# Adjusting biaxial strain in the (001) plane to reach a target volume per atom in Al4SbAs2P (Pmm2)

This search finds the biaxial strain in the (001) plane that brings the volume per atom of Al4SbAs2P (Pmm2) to 24.820 Å³, with a tolerance of 0.040 Å³. All runs were done with PET-OMat-S in UPET. For this question, the choice is limited to 0, +1, +2 and +3 %, since those are the only settings at which runs are possible.

The first run, at 0 %, gives 24.309 Å³.
At this point the result is too low. It is known that stretching a crystal usually gives it more volume. Following that, the next run uses +2 %, and the value there is 24.808 Å³.
That meets the target within the tolerance, which ends the search after two runs.